We want the pressure at which In2Au (antifluorite) has a Fermi velocity of 11.53 ×10⁵ m/s, to within 0.02 ×10⁵ m/s. The runs use PBEsol in Quantum ESPRESSO 7.5. The available settings are 0, 1, 2, 3 and 4 GPa. There are no runs at any other setting.

We start at 1 GPa. That gives 11.45 ×10⁵ m/s. 0 GPa next, since the result is too low and a single run shows no direction. It gives 11.38 ×10⁵ m/s. A straight line through the last two runs reaches the target at about 2.1 GPa. The nearest available setting is 2 GPa, which gives 11.54 ×10⁵ m/s. That is within the tolerance, so the search stops here.

For reference, the runs just described, in the order they were carried out:

\begin{tabular}{lr}
\hline
pressure (GPa) & mean Fermi velocity (×10⁵ m/s) \\
\hline
1 & 11.45 \\
0 & 11.38 \\
2 & 11.54 \\
\hline
\end{tabular}